Target: a formation energy of -2.0247 eV/atom within 0.0600 eV/atom, among 8 crystals of space group R32. Each candidate is calculated in turn with PBE in the unnamed plane-wave code. Earlier calculations provide the volume per atom of every candidate, listed below.

```
candidate  volume per atom (Å³)
ScBiO3                    14.35
LaAl2BiO6                 11.13
YTlO3                     15.04
Zr3Te2S                   22.23
YAl2BiO6                  10.74
Sr3EuSi8                  23.19
RbLiTa2O6                 12.78
ScAl2BiO6                 10.44
```

Among crystals of space group R32, those with a larger volume per atom have mostly had a higher formation energy in earlier results, and the choice of candidates follows this. YAl2BiO6 comes first and gives -2.6388 eV/atom. The result is too low, so YTlO3 follows, with a larger volume per atom of 15.04 Å³. It yields -2.0418 eV/atom. The result is within the tolerance, and this crystal is the one sought.